The target is a volume per atom of 12.853 Å³ for Cu5Ir (R-3m), within 0.020 Å³. The setting to vary is pressure. Each run uses PBEsol in VASP. The settings at which a calculation may be performed are restricted to 0, 1.5, 3 and 6 GPa.

The search begins at 6 GPa. There the value is 12.424 Å³. So far the result was too low. It is known that pressure lowers the volume per atom. That pointed to 1.5 GPa as the next setting. The run gave 12.739 Å³. A linear estimate puts the target near -0.1 GPa. The nearest setting available is 0 GPa. There the result is 12.854 Å³. The target is met within the tolerance. That ends the search after three runs.